This search asks which biaxial strain in the (0001) plane gives Al2SbP (R3m) an in-plane stress of 1.57 GPa, to within 0.20 GPa. Each step is a PET-MAD-S 1.6 calculation in UPET. Only the settings -1.6, -0.8, +0.8 and +1.6 % are available for calculation.

The first run, at −0.8 %, gives −1.08 GPa.

The value so far is too low. Since more stretching needs more tensile stress, the next run moves to +0.8 %, which gives 0.99 GPa.

A straight line through the last two runs reaches the target at about +1.25 %. The nearest available setting is +1.6 %, and it gives 1.95 GPa.

The target of 1.57 GPa falls in the gap between neighbouring settings +0.8 % and +1.6 %, and both results miss it by more than the tolerance. The search therefore settles on the nearer one, +1.6 %, with 1.95 GPa, and notes that a straight line between the two results meets the target at about +1.28 %.